We search for the strain along [001] under uniaxial stress that sets the minimum direct gap of B8SbAsP6 (Amm2) to 0.79 eV within 0.03 eV. Each run uses PBEsol in VASP. Calculations are available only at -3.6, -2.4, -1.2 and 0 %.

Our first run uses 0 % and returns 1.06 eV. The opening run, at an extreme setting, returns too high a value. This leaves settings on one side only. With -2.4 %, the result is 0.86 eV. A linear estimate from the last two runs points to about -3.2 %. We run the closest available setting, -3.6 %. This yields 0.69 eV. The target of 0.79 eV lies between the results for -3.6 % and -2.4 %. These are neighbouring settings. Neither result lies within the tolerance. The closest is -2.4 %, with 0.86 eV. Linear interpolation reaches the target at about -2.9 %.